**Which of the crystals that contain ruthenium has the wanted longitudinal speed of sound?**

Our goal is a longitudinal speed of sound of 5.40 km/s, within 0.06 km/s, among 8 crystals that contain ruthenium. We compute the longitudinal speed of sound of one candidate after another with PBE in GPAW 26.7.0.

Earlier calculations give the mean nearest-neighbour distance of each candidate:

| candidate | structure | mean nearest-neighbour distance (Å) |
|---|---|---|
| Ru2SiGe | P2_1 | 2.43 |
| CoRu2Sn | Heusler | 2.68 |
| RuMoSi | half-Heusler | 2.51 |
| RuAsP | Pmn2_1 | 2.36 |
| HfRu | CsCl type | 2.81 |
| YRuBi | half-Heusler | 2.88 |
| BaRuO3 | cubic perovskite | 2.19 |
| VRuSi | half-Heusler | 2.48 |

The choice follows a trend seen in earlier results for crystals that contain ruthenium. Those with a larger mean nearest-neighbour distance mostly have a lower longitudinal speed of sound. For RuAsP, our first candidate, the longitudinal speed of sound is 6.74 km/s. That is too high, so we turn to a crystal with a larger mean nearest-neighbour distance: HfRu, with 2.81 Å. It gives 4.92 km/s. Joining the last two results with a straight line, we expect the target near a mean nearest-neighbour distance of 2.69 Å. The nearest candidate left is CoRu2Sn, with 2.68 Å. It yields 5.19 km/s. The last two results, on a straight line, place the target at a mean nearest-neighbour distance near 2.58 Å. RuMoSi lies closest with 2.51 Å and gives 6.37 km/s. After four runs, we stop the search. The rule and the results point to a mean nearest-neighbour distance between 2.51 Å and 2.68 Å, and no candidate we have not yet tried lies in that window. CoRu2Sn comes closest, with 5.19 km/s.